At which biaxial strain in the (0001) plane does the band gap of HfAsI (P3m1) reach 2.019 eV, within 0.020 eV? I answer this with HSE06 calculations in PySCF 2.15.1. I used structures that had already been relaxed with PBE+D3(BJ). Available settings: -2, -1, 0 and +1 %. Calculations at other settings are not possible.

The first run, at +1 %, gives 2.075 eV. My first run used the setting at one end of the range, and its result came out too high. That leaves only settings on one side, so I ran 0 % next, which gives 2.014 eV. The value is close enough to 2.019 eV, so I end the search after two runs.